# Dependence of the surface energy of TaNbO5 (Pmn2_1) on thickness of a film with (100) faces

The aim is to find the thickness of a film with (100) faces at which the surface energy of TaNbO5 (Pmn2_1) reaches 0.483 J/m², within 0.005 J/m². This is determined with CHGNet 0.3.0 calculations in the chgnet package. Runs are available at 3.9, 5.8, 7.7 and 9.6 Å and at no intermediate or further settings.

A first run at 5.8 Å results in 0.455 J/m².
Because the value is too low and one point does not give the direction, the next run is at 3.9 Å. The result is 0.439 J/m².
Going the other way, to 9.6 Å, gives 0.544 J/m², because the previous step moved away from the target.
With the target between the results at 5.8 Å and 9.6 Å, a run at 7.7 Å is made next and gives 0.486 J/m².
This is sufficiently close to the target of 0.483 J/m², so the search ends after four runs.